Our question is this: which pressure brings the elastic constant C13 of InN (wurtzite) to 185 GPa, to within 5 GPa? To find out, we run calculations with PBEsol in Quantum ESPRESSO. We can only run the calculations at the following settings: 0, 5, 10, 15 and 20 GPa. Values in between are not available.

Our first run is at 0 GPa. It gives 89 GPa.

Here is what we know so far: the first run used the end of the range, and its value is too low. The remaining settings all lie on one side of it. Trying 10 GPa next, we get 137 GPa.

The linear estimate from the last two runs is about 20.0 GPa. The closest setting we can use is 20 GPa, which gives 184 GPa.

That is close enough to the target of 185 GPa, so the search stops here after three runs.